The mean nearest-neighbour distance of 12 crystals that contain aluminium is computed candidate by candidate at the rVV10 level in VASP until a value of 1.95 Å within 0.03 Å is obtained.

The table below lists the previously known mean atomic mass of each candidate.

| candidate | structure | mean atomic mass (u) |
|---|---|---|
| ScAlGaInO6 | R3 | 35 |
| AlBSeC | P3m1 | 32 |
| Al4TeSeS2 | P3m1 | 47 |
| Al2IN | P-6m2 | 49 |
| Al2B2AsN3 | Pmm2 | 24 |
| AlN | zinc blende | 20 |
| Al2Cu | Immm | 39 |
| Al2GaIn2N5 | R3m | 42 |
| ZnAl2P2I2 | R3m | 62 |
| AlN | wurtzite | 20 |
| Al2InAs3 | P3m1 | 66 |
| VAl | WC type | 39 |

For crystals that contain aluminium, it is known from earlier results that the mean nearest-neighbour distance is mostly larger where the mean atomic mass is higher. This relation is applied when candidates are chosen.

1. The first candidate, ZnAl2P2I2, yields a mean nearest-neighbour distance of 2.57 Å.
2. Since this result is too high, a crystal with a lower mean atomic mass is selected next: Al2Cu, with 39 u, which gives 2.71 Å.
3. For Al2Cu, the deviation from the target increases rather than decreases, which shows that the mean atomic mass is not all that matters. The search proceeds. A lower mean atomic mass is sought next because the value is too high, and AlN (zinc blende), with a mean atomic mass of 20 u, gives 1.91 Å.
4. A higher mean atomic mass is sought next because the value is too low, and Al2B2AsN3, with a mean atomic mass of 24 u, gives 1.70 Å.
5. This result for Al2B2AsN3 runs counter to the rule of thumb, so the mean atomic mass cannot be the sole determining factor. The search continues with the remaining candidates. A higher mean atomic mass is sought next because the value is too low, and ScAlGaInO6, with a mean atomic mass of 35 u, gives 1.98 Å.

This crystal is therefore the one sought, and the search was ended after five runs.